# Crystals that contain cobalt: which one has the wanted formation energy

We look for a formation energy of 0.21 eV/atom, within 0.03 eV/atom, among 12 crystals that contain cobalt. One crystal is calculated at a time. The method is SevenNet-l3i5, and the program is SevenNet. Previously calculated values of the mean nearest-neighbour distance are shown below. Each row is one candidate.

| candidate | structure | mean nearest-neighbour distance (Å) |
|---|---|---|
| ZrCo3 | Cu3Au type | 2.654 |
| CoGe | C2/m | 2.402 |
| ZrCoH3 | Cmcm | 1.749 |
| CoPdGe2 | P2_1 | 2.398 |
| DyCoSi | Pnma | 2.517 |
| CoSn | R-3m | 2.658 |
| MnCo5Pt2 | I4/mmm | 2.596 |
| Co12PdIr3 | P-6m2 | 2.501 |
| CoAg | Cmmm | 2.575 |
| Co3Ni3Ru2 | P-4m2 | 2.521 |
| CoNiRuSi6 | I4mm | 2.336 |
| CoIrRu | P3m1 | 2.633 |

The choice of candidate relies on earlier results for crystals that contain cobalt. In those results, the formation energy is mostly higher where the mean nearest-neighbour distance is larger.

The first crystal tried is MnCo5Pt2, with a formation energy of -0.07 eV/atom. This is too low. So a crystal with a larger mean nearest-neighbour distance is next: CoSn, with 2.658 Å. It gives 0.22 eV/atom. The result is within the tolerance of the target. This crystal is the answer, found after two runs.